At which biaxial strain in the (001) plane does the density of Ta2O5 (Pbam) come to 6.52 g/cm³, within 0.03 g/cm³? Calculations with PBEsol in CP2K 2026.2 answer this. No values are stored for settings other than -3, -2, -1 and 0 %.

First, at 0 %: 6.20 g/cm³.

The value so far is too low. Since stretching a crystal usually lowers its density, the next run uses -1 %, which gives 6.32 g/cm³.

The last two runs, joined by a straight line, point to about -2.7 %. The nearest setting available is -3 %, and it gives 6.59 g/cm³.

Between -3 % and -1 % the value passes the target. A run at -2 %, in that range, gives 6.46 g/cm³.

Although the target of 6.52 g/cm³ lies between the results for -3 % and -2 %, no available setting reaches it within the tolerance. These two settings are neighbours. The closest result belongs to -2 %, at 6.46 g/cm³, and interpolating linearly gives about -2.5 % for the target.